## Which of the crystals that contain gallium has the wanted band gap

Among 10 crystals that contain gallium, we search for a band gap of 0.43 eV, with a tolerance of 0.04 eV. The band gap is calculated for one candidate after another, with PBE in Quantum ESPRESSO.

Below is the volume per atom of each candidate. These numbers are from earlier calculations.

```
candidate               volume per atom (Å³)
Ga3CoN (R3m)                          13.763
TiGaSb (Fdd2)                         18.810
GaInSb2 (F-43m)                       33.315
AlGaCu2Se4 (P-3m1)                    22.998
GaAlN2 (Pca2_1)                       11.204
Sc3AlGaN5 (Imm2)                      10.577
GaIn5Sb6 (Pm)                         35.304
Al2GaIn3Cu6O12 (P-31m)                12.357
Al2GaAs3 (P-3m1)                      19.053
Ga2InN3 (P3m1)                        13.126
```

Among crystals that contain gallium, a larger volume per atom mostly goes with a smaller band gap. This is known from earlier results. It guided my choice.

Our first candidate is Sc3AlGaN5, with a calculated band gap of 0.89 eV. The value is too high, so the next crystal needs a larger volume per atom. We try Ga3CoN (13.763 Å³) and get 0.00 eV. A linear estimate from the last two results gives a volume per atom of about 12.224 Å³. Al2GaIn3Cu6O12 is the closest of the remaining candidates, with 12.357 Å³. It gives 0.57 eV. This is too high. So we pick a crystal with a larger volume per atom: Ga2InN3, with 13.126 Å³. It gives 0.41 eV. It meets the target within the tolerance. The search needed four runs to find this crystal.